### A screen of crystals that contain platinum by density

The goal was to find, among 12 crystals that contain platinum, a crystal with a density of 14.7 g/cm³, give or take 0.3 g/cm³. Candidates were calculated one by one with PBEsol in VASP. For each candidate, the mean atomic mass was known beforehand:

| candidate | mean atomic mass (u) |
|---|---|
| Fe2Ni9Pt (P4/mmm) | 70 |
| Al4CoPtRu2 (Cmmm) | 71 |
| Ni3PtSi8 (Cmmm) | 50 |
| Mn2FeCu4Pt (Pmm2) | 77 |
| MnNi3PdPt3 (P4mm) | 115 |
| Ni3Pt (Imm2) | 93 |
| MnCoNiPt (Pmm2) | 92 |
| Pt4GePb (P-6m2) | 177 |
| Rb2Pt3Se2S2 (Fmm2) | 109 |
| PdPt3Si4 (Amm2) | 100 |
| CoPt3Si4 (Cm) | 95 |
| MgMnPtO4 (Imma) | 48 |

The choice of candidates drew on a pattern seen earlier in crystals that contain platinum: where the mean atomic mass was higher, the density was mostly higher as well. The calculation for Rb2Pt3Se2S2, the first candidate, gave 7.0 g/cm³. Since the value was below the target, Pt4GePb was tried next, with a higher mean atomic mass of 177 u. The result was 17.7 g/cm³. Since the value was above the target, MnNi3PdPt3 was tried next, with a lower mean atomic mass of 115 u. The result was 14.8 g/cm³. With that result, the search had found its crystal after three runs.